We look for the pressure at which TaVO5 (I4mm) has a density of 4.552 g/cm³. A deviation of up to 0.030 g/cm³ is accepted. Each run is a PBE calculation with CP2K 2026.2. The list of possible settings is fixed: 0, 4, 8 and 16 GPa. Runs at other settings are not possible.

We start at 0 GPa. The result is 4.318 g/cm³. The last result is too low. The relevant physics is that pressure raises the density. 8 GPa lies on the side this suggests. Its result is 4.567 g/cm³. That is close enough to 4.552 g/cm³. We stop after two runs. An interpolation between runs places the exact value of 4.552 g/cm³ at about 7.52 GPa.